In search of the right biaxial strain in the (111) plane: the strain normal to the plane of BaS (rock salt)

Calculations with PET-OMat-S+D3(BJ), performed in UPET, are used to locate the biaxial strain in the (111) plane at which BaS (rock salt) has a strain normal to the plane of 1.053 %, within 0.100 %. Calculations are available only at the following settings: -1.5, -0.75, +0.75 and +1.5 %.

Starting at −1.5 % gives a value of 1.426 %. It is well established that a crystal that is stretched in a plane usually gets thinner across it. As the current result was too high, the setting +0.75 % was the sensible next choice, and it returned −0.729 %. The results at −1.5 % and +0.75 % bracket the target. A run at −0.75 %, which lies between them, yields 0.718 %. The target of 1.053 % lies between the results for −1.5 % and −0.75 %, two settings that sit next to each other, and both fall outside the tolerance. The better of them is −0.75 %, with 0.718 %. Were a setting between them available, linear interpolation indicates it would lie near −1.10 %.

For reference, all of the runs discussed so far are collected in the following table, in the sequence in which they were made.

| strain (%) | normal strain (%) |
|---|---|
| −1.5 | 1.426 |
| 0.75 | −0.729 |
| −0.75 | 0.718 |